This search goes through 10 crystals of space group Cm looking for a minimum optical phonon frequency of 31.85 cm⁻¹ within 3.00 cm⁻¹. The minimum optical phonon frequency of each candidate comes from a separate PET-OMat-S+D3(BJ) calculation in UPET.

The following table gives the mean atomic mass of each candidate, known before the search starts.

| candidate | mean atomic mass (u) |
|---|---|
| Al2AsP | 39.96 |
| Ga5InSe4S2 | 70.29 |
| Sc2AlIn2N5 | 41.66 |
| BiSb3Te4Se2 | 124.26 |
| AlB5PN5 | 15.17 |
| Ga3InSe4 | 79.98 |
| SiGeSnN4 | 39.35 |
| InBi2SbTe6 | 142.01 |
| HfTi2VO8 | 37.76 |
| In4Se3S | 91.03 |

The search draws on a trend seen in earlier results for crystals of space group Cm: a higher mean atomic mass mostly comes with a lower minimum optical phonon frequency.

1. We start with HfTi2VO8, which gives 77.49 cm⁻¹.
2. Above target. Going to a higher mean atomic mass, we calculate In4Se3S (91.03 u) and get 40.15 cm⁻¹.
3. We need to come down, so we try BiSb3Te4Se2, whose mean atomic mass of 124.26 u is higher. The calculation gives 42.23 cm⁻¹.
4. For BiSb3Te4Se2, the value went the wrong way despite the rule of thumb. The mean atomic mass does not tell the whole story. We need to come down, so we try InBi2SbTe6, whose mean atomic mass of 142.01 u is higher. The calculation gives 33.93 cm⁻¹.

Since the value is within the tolerance, this is the crystal the search was meant to find.